## Finding a crystal with a given surface energy among films that contain antimony

Among 9 films that contain antimony, we look for one whose surface energy equals 0.85 J/m² to within 0.03 J/m². The surface energy is calculated with LDA in Quantum ESPRESSO, one candidate after another. The following table summarises the mean nearest-neighbour distance for all candidates, as obtained in earlier calculations.

```
candidate        crystal structure    film  mean nearest-neighbour distance (Å)
InNi4Sb(11-20)               P-6m2   8.4 Å                               2.4671
LiZnSb(11-20)               P6_3mc   4.3 Å                               2.5757
AlSb(110)              zinc blende  15.2 Å                               2.6328
ScSb(001)                rock salt  11.5 Å                               2.8376
SbAs(11-20)                    R3m  10.1 Å                               2.6236
AlInSbAs(11-20)               P3m1   6.4 Å                               2.5390
Li3Zn2SbO6(010)               C2/m   9.0 Å                               1.9800
IrSbS(100)                  Pmn2_1   7.7 Å                               2.3410
SrAlAg2Sb(100)                I4mm   6.7 Å                               2.7022
```

Our choice is guided by earlier results for films that contain antimony, in which a larger mean nearest-neighbour distance mostly went along with a lower surface energy.

For the first candidate, InNi4Sb(11-20), the surface energy comes to 1.39 J/m². This is too high, so a crystal with a larger mean nearest-neighbour distance is chosen next: ScSb(001), with a mean nearest-neighbour distance of 2.8376 Å. It gives 0.72 J/m². A straight line through the last two results puts the target at a mean nearest-neighbour distance of about 2.7657 Å. Of the crystals left, SrAlAg2Sb(100) comes nearest, with 2.7022 Å, and it gives 0.95 J/m². So the search comes to an end without finding the crystal. If the guiding rule holds, its mean nearest-neighbour distance ought to lie between 2.7022 Å and 2.8376 Å, and the results gathered so far agree with that, but no candidate we have not yet tried has a mean nearest-neighbour distance in this range. The closest value we obtained was 0.95 J/m², for SrAlAg2Sb(100).